Among 11 crystals of space group Cm, I looked for one with a longitudinal speed of sound of 2.842 km/s to within 0.100 km/s. The calculations were done with PET-MAD-S 1.6 in UPET 0.3.1, one candidate at a time.

From earlier calculations, the mean nearest-neighbour distance of each candidate is already known. Here they are:

```json
[
  {"candidate": "Zn2AlAgSeS3", "mean nearest-neighbour distance (Å)": 2.33},
  {"candidate": "ScAl4GaN6", "mean nearest-neighbour distance (Å)": 1.91},
  {"candidate": "K8Sb5P", "mean nearest-neighbour distance (Å)": 3.19},
  {"candidate": "LuTa2AlSe8", "mean nearest-neighbour distance (Å)": 2.44},
  {"candidate": "Na2HgSiTeSe3", "mean nearest-neighbour distance (Å)": 2.51},
  {"candidate": "ZrSi3Ge4", "mean nearest-neighbour distance (Å)": 2.44},
  {"candidate": "Ga5AsN4", "mean nearest-neighbour distance (Å)": 2.00},
  {"candidate": "ZnGaAgSe3", "mean nearest-neighbour distance (Å)": 2.45},
  {"candidate": "AlInBSb3", "mean nearest-neighbour distance (Å)": 2.45},
  {"candidate": "Zn2AlAgSe3S", "mean nearest-neighbour distance (Å)": 2.37},
  {"candidate": "Cs2LiGaHF5", "mean nearest-neighbour distance (Å)": 2.10}
]
```

The choice was guided by earlier results for crystals of space group Cm, where those with a larger mean nearest-neighbour distance mostly had a lower longitudinal speed of sound.

First came Zn2AlAgSe3S. Its longitudinal speed of sound came out at 4.332 km/s. That is too high, so the next candidate has a larger mean nearest-neighbour distance: Na2HgSiTeSe3, with 2.51 Å. It gave 2.898 km/s. Since that is close enough to 2.842 km/s, this crystal is the one the search was meant to find, and the search ends after two runs.